The isotopically pure lattice thermal conductivity at 300 K of 10 crystals of four elements is not yet known. One with 5.40 W/(m K), within 0.40 W/(m K), is wanted. They are calculated one at a time with PBEsol in the unnamed plane-wave code.

For each candidate, the Debye temperature is already known from earlier calculations. The values follow.

```
candidate           elastic Debye temperature (K)
GaB2SbAs2 (P3m1)                              442
Mg2AlAgSe4 (I-42m)                            227
AlGaInSb3 (P3m1)                              235
TlCd2AgSe4 (I-42m)                            164
Mg2Zn3SeS4 (I-4m2)                            315
AlIn2BiAs2 (Cm)                               218
MgZn5Se2S4 (P3m1)                             310
MgZn3Te2Se2 (P3m1)                            226
Zn3Hg3Se2S4 (P3m1)                            213
GaIn2SbAs2 (I-4m2)                            234
```

The candidates are crystals of four elements. In earlier results for such crystals, a higher Debye temperature mostly went with a higher isotopically pure lattice thermal conductivity at 300 K. This rule guides the search.

1. The search starts with MgZn3Te2Se2, whose isotopically pure lattice thermal conductivity at 300 K is 6.51 W/(m K).
2. The result lies above the target. Next is AlIn2BiAs2, with a lower Debye temperature of 218 K. It gives 5.51 W/(m K).

This meets the target. AlIn2BiAs2 has 5.51 W/(m K), against 5.40 W/(m K).